Target: a volume per atom of 26.0 Å³ for In2AsP (P-4m2), give or take 0.1 Å³. The setting to find is the biaxial strain in the (001) plane. Calculations are done with PET-OMAD-S in UPET 0.3.1. The available settings are -3, -1.5, 0, +1.5 and +3 %. There are no runs at any other setting.

We start at 0 %. That gives 26.8 Å³.

The value so far is too high. Since stretching a crystal usually gives it more volume, the next setting to try is −3 %, on the side that this points to. It gives 26.0 Å³. That is within the tolerance, so the search stops here.